The question addressed here is the share of Nb replaced by Hf needed for the lattice parameter a of Nb2C (CdI2 type) to reach 3.11 Å within 0.01 Å. It is answered by PBEsol calculations run in GPAW 26.7.0. Calculations are available only at 0, 33.3, 50, 83.3 and 100 %.

Beginning at 100 %, the calculation returns 3.26 Å.

A value that is too high at the extreme setting of the range leaves only one direction open. The search continued with 83.3 % and obtained 3.22 Å.

From a linear estimate through the last two points, the target lies at about 37 %. The next run therefore uses 33.3 % and gives 3.16 Å.

Moving further in the same direction, to 0 %, gives 3.11 Å.

With this result inside the tolerance, the search is complete.

All runs described in this section are collected in the following table, in the order in which they were performed.

| share replaced (%) | a (Å) |
|---|---|
| 100 | 3.26 |
| 83.3 | 3.22 |
| 33.3 | 3.16 |
| 0 | 3.11 |